## Finding a crystal with a target Debye temperature among crystals that contain cadmium

The task is to find which of 9 crystals that contain cadmium reaches a Debye temperature of 233 K ±10 K. Candidates are run one by one with SevenNet-l3i5 in SevenNet.

Earlier calculations give the volume per atom of each candidate:

| candidate | volume per atom (Å³) |
|---|---|
| MgAl4CdO8 (F-43m) | 10.4 |
| CdCu2SnTe4 (Ama2) | 31.0 |
| MgZnCdSe3 (P3m1) | 26.8 |
| Zn3CdTe2SeS (Amm2) | 27.2 |
| TiCdCu2Se4 (I-42m) | 24.2 |
| Cd2ClOF (Cmme) | 24.1 |
| Cd6TeS5 (P3m1) | 27.7 |
| Sr4MgCdSi4O14 (P-4) | 14.8 |
| Cd3SnS4 (Cmmm) | 21.8 |

Earlier results for crystals that contain cadmium show that a larger volume per atom mostly goes with a lower Debye temperature, which guides the choice here.

First up: MgZnCdSe3, giving 216 K.

Fell short. Next, TiCdCu2Se4, whose volume per atom is smaller at 24.2 Å³, gives 193 K.

That went against the rule of thumb: TiCdCu2Se4 is further from the target, so more than the volume per atom matters. As the value fell short of the target, Cd2ClOF, whose volume per atom is smaller at 24.1 Å³, was calculated next and gave 151 K.

The result of Cd2ClOF moved away from the target, so the volume per atom is only part of the picture. As the value fell short of the target, Cd3SnS4, whose volume per atom is smaller at 21.8 Å³, was calculated next and gave 239 K.

That is the one, so no further candidates need to be checked.